Controlling the lattice parameter a of W2SeS3 (single layer) by share of W replaced by Nb

For W2SeS3 (single layer), we seek the share of W replaced by Nb at which the lattice parameter a comes to 3.223 Å within 0.008 Å, using PBE calculations in VASP 6.6.1. Calculations are available only at 0, 25, 50, 75 and 100 %, so the answer must be chosen from these settings.

Starting at 100 % gives 3.375 Å. The value from the first run, made at a limiting setting, exceeds the target. The search therefore continues on the only side left, where 50 % gives 3.307 Å. The change was in the right direction yet fell short, and 0 % is tried next, with 3.220 Å as the result. This meets the target of 3.223 Å within the tolerance, and no further runs are needed.